**Tuning the mean nearest-neighbour distance of SiC (P6_3mc) by strain along [0001] under uniaxial stress**

The target is a mean nearest-neighbour distance of 1.8874 Å for SiC (P6_3mc), with a tolerance of 0.0020 Å. The setting varied is strain along [0001] under uniaxial stress, and each point is calculated with PBE in GPAW. Runs are restricted to -2.4, -1.6, -0.8 and 0 %, with no intermediate settings possible.

A first calculation at 0 % returns 1.8974 Å. The current value is too high. It is known that stretching a crystal usually moves its atoms apart. Accordingly, −0.8 % comes next and yields 1.8932 Å. By a linear estimate, the target lies at about −1.90 %. The next run uses −1.6 %, the nearest available, and gives 1.8839 Å. Neither −1.6 % nor −0.8 % gives a result within the tolerance, although the target of 1.8874 Å lies between them and no setting exists in between. The best is −1.6 %, with 1.8839 Å. A straight line through both results meets the target at roughly −1.30 %.